Finding the shear strain between [11-20] and [0001] that gives SrAgBi (P6_3/mmc) its target mean nearest-neighbour distance

The question for SrAgBi (P6_3/mmc) is at which shear strain between [11-20] and [0001] its mean nearest-neighbour distance reaches 3.0864 Å, within 0.0009 Å. We are answering it with PBE calculations in VASP. For now, the set of settings we can run is limited to 0, +1.12, +2.25 and +3.38 %.

First up is the run at 0 %, which gives 3.1036 Å. A value that is too high from the very end of the range narrows things down to one side. Our next run therefore used +1.12 %, and it returned 3.0979 Å. From the last two points, a straight line hits the target at roughly +3.4 %. The closest setting on offer is +3.38 %, with a result of 3.0865 Å. That is within the tolerance, so the search ends here after three runs.